Let's find the share of Sc replaced by Y at which the lattice parameter a of Sc2InN3 (Pmmm) hits 3.288 Å, within 0.010 Å. We use MACE with MACE-MPA-0 for each run. Keep in mind that runs are possible only at 0, 25, 50, 75 and 100 %, and at no other setting.

Starting at 50 %, we get 3.333 Å. The result is too high, and we need a second point to know which way to move. At 75 % we get 3.391 Å.

A straight line through the last two runs reaches the target at about 31 %. The nearest setting we can use is 25 %, and it gives 3.292 Å. That is within the tolerance, and the search stops after three runs.

For reference, the table collects all of those runs in sequence.

<table>
<tr><th>share replaced (%)</th><th>a (Å)</th></tr>
<tr><td>50</td><td>3.333</td></tr>
<tr><td>75</td><td>3.391</td></tr>
<tr><td>25</td><td>3.292</td></tr>
</table>